Which pressure puts the lattice parameter a of AlIn4Sb5 (Imm2) at 4.542 Å, allowing 0.003 Å either way? Runs with PBEsol in VASP provide the answer. Runs were possible at a fixed set of values, namely 0, 0.5, 1, 1.5 and 2 GPa.

A first run at 0 GPa returns 4.572 Å. The value stands too high at this point. Because pressure usually shortens the lattice parameters, the right move is clear. The search goes to 0.5 GPa. There it finds 4.557 Å. By a linear estimate, the target lies near 1.00 GPa. The next run uses the closest setting, 1 GPa. It returns 4.542 Å. This meets the target closely enough, and the search ends.

For reference, the following table collects each run from the text in its original order.

| pressure (GPa) | a (Å) |
|---|---|
| 0 | 4.572 |
| 0.5 | 4.557 |
| 1 | 4.542 |